The shortest interatomic distance of BAs (zinc blende) as we varied the uniaxial strain along z

We used the unnamed code with PBEsol to work out which uniaxial strain along z gave BAs (zinc blende) a shortest interatomic distance of 2.075 Å, allowing 0.001 Å either way. Only the settings -3, -2.5, -2, -1.5, -1, -0.5, 0, +0.5, +1, +2 and +2.5 % are admissible for the calculations.

We started at −2.5 % and got 2.047 Å. At this point the value was too low. We knew that stretching a crystal usually moves its atoms apart, so we moved to 0 %, which gave 2.065 Å. Going by a straight line through the two latest results, the target sat at roughly +1.39 %. The closest setting on offer was +1 %, which came out at 2.071 Å. The linear estimate from the last two runs put the target at about +1.67 %, so we went to +2 %, the nearest available setting. That gave 2.078 Å. The target, 2.075 Å, fell between the results for +1 % and +2 %, two settings right next to each other. Neither result was close enough, so the search stopped there. The best we had was +2 %, at 2.078 Å. Interpolating linearly, we estimated that the target lay at about +1.57 %.